Using r2SCAN+rVV10 in VASP 6.6.1, we seek the pressure for which the lattice parameter b of Cr2SI2O (Pmm2) comes to 4.401 Å, allowing a tolerance of 0.002 Å. Runs were possible at 0, 1, 2 and 3 GPa and at no other settings, which limits the question to these points.

Starting at 0 GPa, the calculation returns 4.418 Å. The value so far was too high. Because pressure usually shortens the lattice parameters, the next run used 1 GPa, which gave 4.402 Å. This meets the target of 4.401 Å within the tolerance, and the search stops.